For Pb4SeS3 (Pmmm), the biaxial strain in the (001) plane was sought at which the volume per atom equals 26.01 Å³ to within 0.06 Å³, using VASP 6.6.1 with PBEsol. The runs are restricted to the settings -3.6, -2.4, -1.2 and 0 %.

An initial calculation at 0 % resulted in 26.39 Å³.

Because stretching a crystal usually gives it more volume, a result that is too high indicates on which side the next setting lies. -1.2 % was therefore run, giving 26.00 Å³.

With this result inside the tolerance, the search was concluded after two runs.